You wanted to know what biaxial strain in the (0001) plane brings the minimum direct gap of Li2TaNbO6 (R3) to 4.441 eV, give or take 0.004 eV. I ran mBJ calculations in VASP to find out. The structures had already been relaxed with PBEsol before any of these calculations. Bear in mind that the only settings available for runs are -0.8, 0, +0.8 and +1.6 %.

A first calculation at 0 % came out at 4.470 eV. Too high, then, though from one point there's no telling which way to go. I therefore did a second run at +1.6 %, which came out at 4.410 eV. A linear estimate from the last two points puts the target at roughly +0.77 %, so the next run was at +0.8 %, the closest available setting, giving 4.441 eV. That falls within the tolerance, so no further runs were needed.